This search covers 10 crystals that contain tin. The aim is a minimum direct gap of 0.4 eV, within 0.1 eV, calculated with WC in FLEUR, one crystal after another. The structures come from an earlier relaxation with r2SCAN, a different method from the one used here. The table below gives the mean atomic mass, known in advance, for each candidate.

```
candidate          structure  mean atomic mass (u)
SnO2                  rutile                  50.2
CsSnBr3     cubic perovskite                  98.3
CePdSn          half-Heusler                 121.8
BaSnO3      cubic perovskite                  60.8
HfSnO4                  R-3m                  60.2
YVNi2Sn2                 R3m                  82.4
BaTi2SnO6               Amm2                  44.8
MgHfZnSnO6                R3                  48.3
Rb2SnCl6               Fm-3m                  55.8
Ca3SnSe4                Pmmm                  69.4
```

Within crystals that contain tin, earlier results show that a higher mean atomic mass mostly means a smaller minimum direct gap. The search relies on this rule for these crystals only.

The calculation for BaSnO3, our first pick, gives 1.2 eV. We need a lower value and turn to Ca3SnSe4, with a higher mean atomic mass of 69.4 u. It returns 1.4 eV. The value for Ca3SnSe4 drifts away from the target. The mean atomic mass guides the search only in part, and we proceed. Since the value is too high, we try CsSnBr3, which has a higher mean atomic mass (98.3 u). Result: 0.4 eV. This crystal fits 0.4 eV, so the search closes after three runs.